### Finding the strain along [001] under uniaxial stress that gives Ba2TiSnO6 (P4/mmm) a set volume per atom

For Ba2TiSnO6 (P4/mmm), we search for the strain along [001] under uniaxial stress that brings the volume per atom to 13.888 Å³. A result within 0.010 Å³ counts as a match. The method is PBE, and the program is SIESTA 5.4.2. The runs are limited to -1.2, 0, +1.2 and +2.4 %.

The first run is at 0 %. It gives 13.981 Å³. The value so far is too high. We know that stretching a crystal usually gives it more volume. So the next run used −1.2 %. It gave 13.894 Å³. That is close enough to the target of 13.888 Å³. The search stops here.